We look for the biaxial strain in the (110) plane that brings the volume per atom of PbSe (rock salt) to 29.91 Å³, allowing a tolerance of 0.09 Å³. The calculations use HSE06 in the unnamed code. Since calculations could be done at -2.4, -1.2, 0, +1.2 and +2.4 % only, the question must be answered among these values.

We begin at 0 % and obtain 29.40 Å³. With the value too low, the relevant fact is that stretching a crystal usually gives it more volume. Accordingly the next run uses +1.2 %, giving 29.85 Å³. We have thus reached 29.91 Å³ within the tolerance, and the search finishes here.